One of 12 crystals that contain scandium is to be identified whose effective electron mass comes to 1.02 mₑ, within 0.02 mₑ. The candidates are calculated in turn with PBEsol in CP2K 2026.2.

Values of the band gap are available for every candidate from prior calculations. They are given in the table.

```
candidate     structure  band gap (eV)
LuSc2AlO6         P-6m2           3.37
YSc3Al3In2N9       P31m           1.52
ScAl2InS6            R3           1.87
La2YScO6         P4/mmm           1.67
SrSc2HfO6           R32           2.94
Sc3AlIn2N6         Pmm2           1.05
YScTaNbO8            P2           3.51
LaScGa2O6        P4/mmm           1.81
ScInCu2O4          P312           1.06
ScAl2In3N6         P31m           1.28
Sc2Ti2O7          Fd-3m           2.25
LuScO3             P3m1           3.55
```

The selection relies on a trend found earlier for crystals that contain scandium: a larger band gap mostly accompanies a larger effective electron mass. ScInCu2O4 is calculated first and gives 0.59 mₑ. Too low a result calls for a larger band gap. The candidate ScAl2InS6, at 1.87 eV, gives 0.88 mₑ. A straight line through the two latest results reaches the target at a band gap near 2.26 eV. With 2.25 eV, Sc2Ti2O7 is the nearest remaining candidate and gives 1.03 mₑ. Since this crystal matches the target of 1.02 mₑ, the search concludes with it.